### The formation energy of crystals that contain niobium: a search for a target value

We search among 11 crystals that contain niobium for one whose formation energy equals −0.5634 eV/atom to within 0.1000 eV/atom. Each candidate is calculated in turn, using PBE in GPAW.

The mean nearest-neighbour distance of every candidate is already known from earlier calculations, as the following table shows.

| candidate | structure | mean nearest-neighbour distance (Å) |
|---|---|---|
| YNbO4 | P2_1 | 2.012 |
| TiTaNbC3 | I4mm | 2.181 |
| TiNbSi2 | P-6m2 | 2.679 |
| TaNbGe2 | R-3m | 2.629 |
| NbAlO4 | P-4m2 | 1.906 |
| Ta3NbAs6P2 | Cm | 2.588 |
| HfTaNbC3 | P-3m1 | 2.254 |
| HfTa2NbCo6Ge2 | P3m1 | 2.517 |
| Ta2NbVO10 | Amm2 | 1.822 |
| HfNb3N4 | Pm-3m | 2.223 |
| Nb2Mn | P-3m1 | 2.678 |

Among crystals that contain niobium, a larger mean nearest-neighbour distance has mostly gone together with a higher formation energy in earlier results, and the search uses this to decide which candidate to try. Taking YNbO4 first, we obtain −3.1009 eV/atom. Because the last value is too low, the next candidate should have a larger mean nearest-neighbour distance. TiNbSi2, at 2.679 Å, is chosen and yields −0.4018 eV/atom. The linear estimate based on the two most recent results is a mean nearest-neighbour distance of about 2.639 Å. TaNbGe2 comes closest among the remaining crystals, at 2.629 Å, and gives 0.0026 eV/atom. Contrary to the rule of thumb, TaNbGe2 takes us further from the target. The mean nearest-neighbour distance evidently does not decide everything, and we carry on. Being above the target, the result points toward a smaller mean nearest-neighbour distance, so we calculate Ta3NbAs6P2 (2.588 Å) and find −0.5289 eV/atom. This is within the tolerance around the target of −0.5634 eV/atom, so the crystal sought has been found.